We seek, among 12 crystals that contain antimony, a crystal whose density is 5.022 g/cm³ to within 0.200 g/cm³. Each candidate is calculated in turn using MS-PBEl in VASP. The table lists the known mean atomic mass of every candidate.

| candidate | structure | mean atomic mass (u) |
|---|---|---|
| In4Sb3As | Amm2 | 112.44 |
| Ga4Sb3P | P-43m | 84.39 |
| Ga2SbP | P-4m2 | 73.05 |
| Al4Sb3As | Amm2 | 68.52 |
| V6SnSb | Pm-3 | 68.27 |
| In7Au4Sb | P-43m | 142.78 |
| Ga4SbP3 | P-43m | 61.70 |
| InSb | wurtzite | 118.29 |
| Ga4Sb3As | Amm2 | 89.89 |
| InSb | Cmcm | 118.29 |
| GaSb | zinc blende | 95.74 |
| FeNiSb | P-62m | 78.77 |

For crystals that contain antimony, earlier results indicate that the density is mostly higher where the mean atomic mass is higher. The choice of candidates follows this trend.

For InSb (wurtzite), the first candidate, the calculation gives 5.525 g/cm³. The value exceeds the target, so the choice moves to a lower mean atomic mass. In4Sb3As (112.44 u) gives 5.505 g/cm³. The result exceeds the target. We therefore choose GaSb, whose mean atomic mass is lower (95.74 u), and obtain 5.412 g/cm³. This result is too high. A crystal with a lower mean atomic mass is tried next. That is Ga4Sb3As, with a mean atomic mass of 89.89 u. It gives 5.376 g/cm³. The result exceeds the target. We therefore choose Ga4Sb3P, whose mean atomic mass is lower (84.39 u), and obtain 5.262 g/cm³. Drawing a straight line through the last two points gives a target mean atomic mass of about 72.81 u. The candidate closest to this is Ga2SbP, with 73.05 u. It yields 4.906 g/cm³. The result meets the target of 5.022 g/cm³, so this is the crystal that was looked for.